Task: pick out, from 12 crystals of space group I4/mmm, one with a mean nearest-neighbour distance of 2.5953 Å (within 0.0090 Å). The mean nearest-neighbour distance comes from EAM runs in LAMMPS 22 Jul 2025, one crystal per run. The table below gives the known mean atomic mass of each candidate.

<table>
<tr><th>candidate</th><th>mean atomic mass (u)</th></tr>
<tr><td>Cu4Ag5</td><td>88.17</td></tr>
<tr><td>ZrPt8</td><td>183.54</td></tr>
<tr><td>Ag3Pt4</td><td>157.70</td></tr>
<tr><td>Ni2Pd</td><td>74.60</td></tr>
<tr><td>TiMo8</td><td>90.61</td></tr>
<tr><td>Pd2Pt</td><td>135.97</td></tr>
<tr><td>CuPd2</td><td>92.13</td></tr>
<tr><td>Ag</td><td>107.87</td></tr>
<tr><td>Al4CoNi2Pt</td><td>59.92</td></tr>
<tr><td>Au</td><td>196.97</td></tr>
<tr><td>Ta8Pd</td><td>172.67</td></tr>
<tr><td>Fe3Pd4Pt</td><td>98.54</td></tr>
</table>

Earlier work on crystals of space group I4/mmm helps here. In those crystals, the mean nearest-neighbour distance mostly rises as the mean atomic mass rises. So we pick candidates accordingly. Our first choice is Cu4Ag5. The calculation gives 2.6704 Å. The result is above the target. We move to Al4CoNi2Pt, with a lower mean atomic mass of 59.92 u. Its result is 2.5990 Å. The search ends here. This crystal is the one.